At what biaxial strain in the (0001) plane does WMoSe2S2 (P3m1) have a density of 7.39 g/cm³, within 0.02 g/cm³? Calculations with PBE+D3(BJ) in GPAW 26.7.0 answer this. Of all possible settings, only 0, +1, +2 and +3 % are covered by calculations.

A first calculation at 0 % returns 7.50 g/cm³. So far the result is too high, and stretching a crystal usually lowers its density. The search therefore moves to +1 %, which gives 7.38 g/cm³. Here the result is close enough to 7.39 g/cm³ to fall within the tolerance, which ends the search. Interpolation between the runs places an exact 7.39 g/cm³ at roughly +0.92 %.